# The strain along [001] under uniaxial stress that gives ScTaSi2O8 (I-4m2) a chosen band gap

The target is a band gap of 3.62 eV for ScTaSi2O8 (I-4m2), within 0.01 eV. The setting to vary is strain along [001] under uniaxial stress. Each run uses PBE in GPAW. The settings at which a calculation may be performed are restricted to -2, -1, 0, +1 and +2 %.

Start at 0 %. The result is 3.57 eV. The result falls short of the target. A second run is needed to find the direction. At +1 % the value is 3.54 eV. A linear estimate from the last two runs points to about -1.7 %. The run at -2 % is the nearest possible. Its value is 3.62 eV. This result is within the tolerance. In total the search used three runs.